**Finding the right strain along [010] under uniaxial stress for a target volume per atom of V2Mn2O7 (C2/m)**

At what strain along [010] under uniaxial stress is the volume per atom of V2Mn2O7 (C2/m) equal to 13.230 Å³, within 0.007 Å³? We settle this with vdW-DF calculations in SIESTA. In this set of calculations, runs are possible at -2.4, -1.2, 0, +1.2 and +2.4 % and nowhere in between.

Starting at 0 %, we obtain 13.165 Å³. So far the result is too low. We know that stretching a crystal usually gives it more volume. That points us to +2.4 %, and this run gives 13.232 Å³. That meets the target, so we stop after two runs.